To find a crystal among 11 crystals that contain phosphorus whose minimum direct gap is 3.340 eV, within 0.100 eV, we run PBEsol calculations in GPAW for one candidate at a time. Earlier calculations give the volume per atom for every candidate, as listed in the following table.

| candidate | volume per atom (Å³) |
|---|---|
| CdGeP2 (I-42d) | 22.166 |
| In3AsP2 (I-4m2) | 26.167 |
| AlPO4 (P2_1) | 15.740 |
| RhPSe (P2_13) | 16.178 |
| AlCuSn2P4 (I-4) | 21.841 |
| BaSnPCl (R3m) | 30.709 |
| KPO3 (R3m) | 17.083 |
| AlIn2P3 (Imm2) | 23.530 |
| Si2P2S (Cmc2_1) | 19.567 |
| K2Mg2SbP (P4mm) | 27.703 |
| SiGeP2O (Cc) | 18.645 |

The choice is guided by a trend seen in earlier results for crystals that contain phosphorus: a larger volume per atom mostly comes with a smaller minimum direct gap.

The first candidate is CdGeP2, and its minimum direct gap comes out as 0.802 eV. The result is too low. Following the rule of thumb, we pick AlPO4, which has a smaller volume per atom of 15.740 Å³, and obtain 5.586 eV. A straight line through the last two results puts the target at a volume per atom of about 18.757 Å³. Of the remaining candidates, SiGeP2O comes nearest with 18.645 Å³, and it gives 1.198 eV. Joining the two most recent results by a straight line, the target should lie at a volume per atom of roughly 17.227 Å³. We therefore try KPO3 (17.083 Å³) and obtain 3.290 eV. It matches the target of 3.340 eV, and the search stops with this crystal.